**Target ionisation energy: a search over films that contain sulfur**

This section looks for an ionisation energy of 4.03 eV among 9 films that contain sulfur, with a tolerance of 0.05 eV. Calculations use LDA in GPAW 26.7.0 and are done one by one. The mean nearest-neighbour distance of each candidate is known from earlier calculations:

```
candidate,crystal structure,film,mean nearest-neighbour distance (Å)
Li2Bi2Se3S(100),Imm2,11.2 Å,2.6302
Zn3SeS2(010),Cc,17.2 Å,2.2872
ZnCd2SeS2(010),Cm,8.0 Å,2.3425
BeGaAgS3(100),P-1,14.6 Å,2.1678
Bi3SbTe4S2(010),Cm,4.2 Å,2.6500
BaS(110),rock salt,13.3 Å,3.0329
SrS(001),rock salt,8.9 Å,2.9282
Ge5Te4S(010),Cm,6.1 Å,2.5770
Na2S(110),antifluorite,6.8 Å,2.7060
```

The choice is guided by earlier results for films that contain sulfur. In these, the ionisation energy is mostly lower where the mean nearest-neighbour distance is larger.

The search begins with BeGaAgS3(100). The calculated ionisation energy is 6.44 eV.

To bring the value down, a crystal with a larger mean nearest-neighbour distance is chosen. This is BaS(110) (3.0329 Å), which gives 4.02 eV.

This crystal is the one that was looked for.